### Finding the pressure that sets the mean nearest-neighbour distance of LaYO3 (P3m1)

Calculations with PBEsol in VASP 6.6.1 are used to locate the pressure at which the mean nearest-neighbour distance of LaYO3 (P3m1) equals 2.2987 Å to within 0.0010 Å. Runs are available only at 0, 1.5, 3 and 6 GPa.

The search starts at 0 GPa, where the value is 2.3082 Å. The result so far is too high. Since pressure usually brings the atoms closer together, the next run uses 3 GPa, which gives 2.2959 Å. The results at 0 GPa and 3 GPa lie on either side of the target. The run at 1.5 GPa in between gives 2.3020 Å. The target of 2.2987 Å lies between the results for the neighbouring settings 1.5 GPa and 3 GPa, but neither is within the tolerance. The closest is 3 GPa, with 2.2959 Å. A straight line between the two results reaches the target at about 2.3 GPa.